The question is at which strain along [0001] under uniaxial stress the density of NaLiNbSbS6 (R3) comes to 2.752 g/cm³, within 0.007 g/cm³. The runs use PBE in VASP 6.6.1. Only the settings 0, +1.5, +3 and +4.5 % can be computed.

At 0 %, the first run gives 2.850 g/cm³.

The value is too high. We know that stretching a crystal usually lowers its density. So we move to +1.5 %. The result is 2.812 g/cm³.

A linear estimate from the last two runs gives about +3.9 %. The run is made at +4.5 %, the nearest setting. Result: 2.739 g/cm³.

The target falls between the runs at +1.5 % and +4.5 %. The run at +3 % lies between them. It gives 2.775 g/cm³.

Settings +3 % and +4.5 % are neighbours. Their results bracket 2.752 g/cm³, but neither lies within the tolerance. No setting in between is available. Best result: +4.5 %, with 2.739 g/cm³. Estimate from a straight line: about +4.0 %.